### Matching a wanted elastic constant C33 within crystals of space group P-6m2

This search looks among 12 crystals of space group P-6m2 for one whose elastic constant C33 is 529.6 GPa within 20.0 GPa, calculating candidates one by one with SevenNet-0 in SevenNet.

The table below gives the volume per atom of each candidate, taken from earlier calculations.

\begin{tabular}{lr}
\hline
candidate & volume per atom (Å³) \\
\hline
Co5Cu & 11.0 \\
TiTaCN & 10.8 \\
Ta2CO & 11.3 \\
TiNbN2 & 10.5 \\
Zr3MoN4 & 11.7 \\
Ta3Cu5 & 14.6 \\
Nb2CO & 11.4 \\
AlCo4Si & 11.0 \\
MgIn2SnO6 & 13.1 \\
NbCo6Mo & 11.9 \\
TiCu2Mo & 14.1 \\
NaCuHg & 21.4 \\
\hline
\end{tabular}

Previous results for crystals of space group P-6m2 suggest that their elastic constant C33 mostly falls as the volume per atom rises, being lower where the volume per atom is larger. This relation guided which candidates were tried. The search starts with TiTaCN, for which the elastic constant C33 is 580.9 GPa. Since the result lies above the target, we turn to a crystal with a larger volume per atom, namely Nb2CO (11.4 Å³), which yields 537.0 GPa. With 537.0 GPa, Nb2CO meets the target of 529.6 GPa, and the search ends after two runs.